The question was at which biaxial strain in the (001) plane the mean nearest-neighbour distance of Mn5Fe5Si2B4 (Cm) would reach 2.0933 Å, within 0.0010 Å, and we answered it with PET-OMat-S calculations in UPET 0.3.1. Only the settings -3, -2, -1 and 0 % are admissible for the calculations.

The first run, at 0 %, gave 2.1136 Å.
Since stretching a crystal usually moves its atoms apart, and our value was too high, we went to -2 % next. It came out at 2.0994 Å.
The linear estimate from the last two runs put the target at about -2.9 %, so we went to -3 %, the nearest available setting. That gave 2.0927 Å.
So we had hit the target within the tolerance and stopped.